# Setting the band gap of AlGaCu2O4 (Imm2) by biaxial strain in the (001) plane

At which biaxial strain in the (001) plane does the band gap of AlGaCu2O4 (Imm2) reach 1.746 eV, within 0.010 eV? Calculations with r2SCAN+D4 in VASP are used to find out. Structure relaxation was done separately, with r2SCAN, ahead of the calculations reported here. The available settings are limited to -1, -0.5, 0, +0.5 and +1 %.

The first run, at 0 %, gives 1.804 eV. This is too high, and the right direction is not yet known. At −1 %, the second run gives 1.898 eV. Using a straight line through the two latest runs, the estimate is about +0.62 %. The nearest setting available is +0.5 %. Result: 1.752 eV. This result is within tolerance, and the search is done.